Which biaxial strain in the (0001) plane gives Sr2CaO3 (P-3m1) a density of 4.328 g/cm³, within 0.010 g/cm³? Runs with SevenNet-0 in SevenNet settle it. The available settings are -2.4, -1.2, 0, +1.2 and +2.4 %, and no others can be run.

A run at 0 % yields 4.429 g/cm³.

+1.2 % comes next, because stretching a crystal usually lowers its density and the value so far is too high. It gives 4.358 g/cm³.

Right direction, too short a step. The next run goes on to +2.4 % and gives 4.289 g/cm³.

Neither neighbour is within the tolerance: +1.2 % and +2.4 % bracket 4.328 g/cm³ but both miss. Closest: +1.2 %, at 4.358 g/cm³. A straight line between the two gives roughly +1.7 %.